**AlRu (CsCl type): volume per atom against pressure**

We look for the pressure at which AlRu (CsCl type) has a volume per atom of 12.97 Å³. A deviation of up to 0.03 Å³ is accepted. Each run is a PBE calculation with VASP. The list of possible settings is fixed: 0, 2.5, 5 and 10 GPa. Runs at other settings are not possible.

We start at 0 GPa. The result is 13.54 Å³. The search stands at a value that is too high. It is known that pressure lowers the volume per atom. Following that, the next setting is 2.5 GPa. It gives 13.38 Å³. From a linear estimate, the target lies at about 8.9 GPa. We pick 10 GPa, the nearest available setting, and get 12.95 Å³. This value is close enough to the target of 12.97 Å³. The search took three runs.